## The mean nearest-neighbour distance of ScAlN2 (P3m1) as a function of biaxial strain in the (0001) plane

Using PBEsol in VASP 6.6.1, we search for the biaxial strain in the (0001) plane at which ScAlN2 (P3m1) has a mean nearest-neighbour distance of 1.9206 Å, to within 0.0010 Å. Calculations are available only at -4.5, -3, -1.5 and 0 %.

The first run, at -1.5 %, gives 1.9338 Å. It is known that stretching a crystal usually moves its atoms apart. As the result was too high, the search moved to -4.5 % and obtained 1.9204 Å. The search ends at -4.5 %, where the result, 1.9204 Å, agrees with 1.9206 Å within the tolerance. Exactly 1.9206 Å would follow at about -4.46 %, by interpolation between the runs.